Searching crystals that contain aluminium for a target minimum direct gap

Which of 12 crystals that contain aluminium has a minimum direct gap of 3.060 eV, within 0.200 eV? We answer this by calculating one candidate at a time with G0W0@PBE in VASP 6.6.1. Before these calculations, all structures were relaxed with PBE.

For every candidate, the mean atomic mass is known beforehand. It is given in the following table.

```
candidate,mean atomic mass (u)
AlGaInP3 (P3m1),50.7
Al3BAs4 (P-4m2),48.9
Al3GaO6 (R-3),24.7
LaAl2BiO6 (Imm2),49.8
AlN (wurtzite),20.5
Al2GaInSb4 (P-4m2),90.7
Al2InSb3 (P3m1),89.0
LaYAl2O6 (R32),37.8
AlGaInP3 (Imm2),50.7
AlIn3O6 (R3),46.7
Al3AsP2 (I-4m2),36.3
Al5As2P3 (R3m),37.8
```

For crystals that contain aluminium, earlier results indicate that the minimum direct gap is mostly smaller when the mean atomic mass is higher. The next candidate is chosen with this in mind.

We start with AlGaInP3 (Imm2) and obtain a minimum direct gap of 2.109 eV. The result is below the target. We therefore choose a candidate with a lower mean atomic mass, namely LaYAl2O6 (37.8 u), and obtain 6.970 eV. Linear estimate from the last two points: a mean atomic mass of about 48.2 u. The closest remaining candidate is Al3BAs4, at 48.9 u, and it yields 1.517 eV. From a linear estimate through the two most recent results, the target should lie at a mean atomic mass of about 45.8 u. The next candidate is AlIn3O6, with 46.7 u, and it gives 2.924 eV. The search is complete: this is the crystal we were after, found after four runs.